### Finding the biaxial strain in the (001) plane that gives Zn2Be2Te3S (Cm) the wanted mean nearest-neighbour distance

The goal is a mean nearest-neighbour distance of 2.377 Å for Zn2Be2Te3S (Cm), within 0.002 Å. We change the biaxial strain in the (001) plane and calculate the mean nearest-neighbour distance with MACE-MPA-0, using MACE 0.3.16. Only the settings 0, +1, +2 and +3 % can be used for the runs.

First we calculate at 0 %. This gives 2.367 Å. The value so far is too low. Since stretching a crystal usually moves its atoms apart, we move to +2 %. It gives 2.389 Å. A straight line through the last two runs reaches the target at about +0.9 %. The nearest available setting is +1 %. It gives 2.378 Å. With 2.378 Å at +1 %, the target is met. In total we made three runs.